The question is which pressure gives In2NiAg (P3m1) a density of 9.28 g/cm³, to within 0.07 g/cm³. I answered it with PET-OMAD-S calculations in UPET. Runs are only available at 0, 4, 8, 12 and 16 GPa.

I started at 0 GPa and got 8.87 g/cm³. Pressure raises the density. With the current value too low, that points to 8 GPa, and the run there gives 9.64 g/cm³.

Drawing a straight line through the last two results gives about 4.3 GPa. At 4 GPa, the closest setting, the result is 9.29 g/cm³. That meets the target of 9.28 g/cm³ within the tolerance, so no further runs are needed.